A target work function among films that contain carbon

For a set of 13 films that contain carbon, the task is to find one with a work function of 1.457 eV, within 0.070 eV. Candidates are calculated one by one with PBE in GPAW 26.7.0.

Values of mean nearest-neighbour distance from earlier calculations are collected for all candidates in the following table.

| candidate | crystal structure | film | mean nearest-neighbour distance (Å) |
|---|---|---|---|
| ZrHf2C3(10-10) | P-3m1 | 8.6 Å | 2.1998 |
| Ta3Nb2C5(001) | – | 11 Å, Nb at the surface | 2.1890 |
| Mo4AsC3(10-10) | – | 10 Å, As at the surface | 2.1888 |
| ZrTaC2(110) | P4/mmm | 4.6 Å | 2.2056 |
| Si2PbC3(100) | Imm2 | 8.2 Å | 1.9128 |
| SiGePbC(11-20) | R3m | 5.8 Å | 2.0910 |
| MoSiC2(11-20) | R3m | 6.2 Å | 1.8854 |
| TiWC(11-20) | P3m1 | 4.5 Å | 2.0480 |
| K2Ge2CS(11-20) | P3m1 | 5.2 Å | 2.3915 |
| W5Si5Ge3C2(110) | – | 12 Å, C at the surface | 2.2965 |
| TiTa2C3(10-10) | P-3m1 | 10.9 Å | 2.0899 |
| Si3C(11-20) | R3m | 6.8 Å | 1.9919 |
| Si6SnC(11-20) | R3m | 7.5 Å | 2.1285 |

The choice was guided by earlier results for films that contain carbon, among which those with a larger mean nearest-neighbour distance mostly have a smaller work function.

Starting with Si2PbC3(100), the calculated work function is 4.934 eV.

The value lies above the target. The next candidate, K2Ge2CS(11-20), has a larger mean nearest-neighbour distance of 2.3915 Å and gives 1.500 eV.

This crystal meets the target within the tolerance, which ended the search after two runs.